## Selecting from crystals that contain gallium by transverse speed of sound

Using PET-OMAD-S in UPET 0.3.1, we calculate the transverse speed of sound of 13 crystals that contain gallium one at a time until one comes to 1.77 km/s, within 0.08 km/s. From earlier calculations, the candidates have these values of mean nearest-neighbour distance:

```
candidate,structure,mean nearest-neighbour distance (Å)
Ga2InAs3,Imm2,2.480
AlGaIn4As6,P3m1,2.555
GaIn3Sb4,R3m,2.754
GaInS3,C2/m,2.336
AlGa2SbAs2,Pmn2_1,2.483
GaInSe2,R-3m,2.819
Ga3B2P5,R3m,2.117
LiGaC,P6_3/mmc,2.198
Ga3BiAs2,I-4m2,2.518
Al2GaN3,I4/mmm,2.028
GaAgSiSe4,I-4,2.357
ZrGaNi2,Heusler,2.612
Ga7Sb3As3P,P1,2.464
```

Earlier results for crystals that contain gallium show that those with a larger mean nearest-neighbour distance mostly have a lower transverse speed of sound. This guides the choice of the next candidate.

The first candidate is Ga3B2P5, with a transverse speed of sound of 3.92 km/s. The result lies above the target. We therefore move to AlGaIn4As6, with a larger mean nearest-neighbour distance of 2.555 Å, and obtain 2.28 km/s. A linear estimate based on the last two results suggests a mean nearest-neighbour distance of about 2.691 Å. We therefore calculate GaIn3Sb4, whose mean nearest-neighbour distance of 2.754 Å is the nearest remaining, and find 1.93 km/s. The value exceeds the target, so we turn to a crystal with a larger mean nearest-neighbour distance. For GaInSe2, at 2.819 Å, the result is 1.81 km/s. This result is within the tolerance of the target value, so the search stops, having needed four runs.